For Na3SbS4 (I-43m), we look for the share of S replaced by Se that brings the volume per atom to 25.8 Å³, allowing a tolerance of 0.2 Å³. Each run is a PET-OMat-S calculation in UPET 0.3.1. Only the following settings can be computed: 0, 25, 50, 75 and 100 %.

The first run, at 75 %, gives 26.5 Å³. That lies above the target. To see which direction helps, we add a run at 25 %, and obtain 24.8 Å³. A linear estimate from the last two runs points to about 54 %. The nearest setting we can use is 50 %, and it gives 25.8 Å³. The result is within the tolerance of the target value, so no further runs are needed. In total the search took three runs.

All runs described above are summarised in the next table, in the order in which they were made.

| share replaced (%) | volume per atom (Å³) |
|---|---|
| 75 | 26.5 |
| 25 | 24.8 |
| 50 | 25.8 |